## Search over the pressure for a target change in volume per atom of WSi2 (I4/mmm)

To locate the pressure giving a change in volume per atom of -6.374 % (within 0.200 %) for WSi2 (I4/mmm), a series of PBE calculations was run in SIESTA 5.4.2. The grid of settings comprised 4, 8, 12 and 16 GPa only.

The initial setting was 8 GPa, giving -3.419 %.

Since the value was above the target and one run gave no indication of direction, a second calculation was performed at 12 GPa, yielding -4.932 %.

A straight line through the last two runs reached the target at about 15.8 GPa. The nearest available setting was 16 GPa, which gave -6.296 %.

The value was within the tolerance, and the search was complete after three runs.